**MoTeSe (P-6m2): setting the volume per atom by changing the strain along [1-100] under uniaxial stress**

The target is a volume per atom of 22.00 Å³ for MoTeSe (P-6m2), with a tolerance of 0.02 Å³. The strain along [1-100] under uniaxial stress is varied, and each setting is calculated with PBE+D3(BJ) in GPAW 26.7.0. Only the values 0, +0.75, +1.5 and +2.25 % can be sampled in the calculations.

The first run, at +1.5 %, gives 21.91 Å³. The value is too low at this point. We moved to +2.25 %, since stretching a crystal usually gives it more volume. The new value is 22.01 Å³. This meets the target of 22.00 Å³ within the tolerance. The search ends.